We want to know the pressure at which AlGa3O6 (Cm) has a mean nearest-neighbour distance of 1.8391 Å, to within 0.0010 Å. The runs below were done with PBE in SIESTA 5.4.2. Keep in mind that runs exist for 0, 2, 4 and 8 GPa only.

A first calculation at 0 GPa yields 1.8605 Å.

Given that the value is too high and that pressure usually brings the atoms closer together, the appropriate next setting is 4 GPa. It yields 1.8491 Å.

The last two runs, joined by a straight line, point to about 7.5 GPa. The nearest available setting is 8 GPa. It gives 1.8389 Å.

With this result the target of 1.8391 Å is met, and the search ends.

The runs described so far are summarised below, in the order in which they were made.

<table>
<tr><th>pressure (GPa)</th><th>mean nearest-neighbour distance (Å)</th></tr>
<tr><td>0</td><td>1.8605</td></tr>
<tr><td>4</td><td>1.8491</td></tr>
<tr><td>8</td><td>1.8389</td></tr>
</table>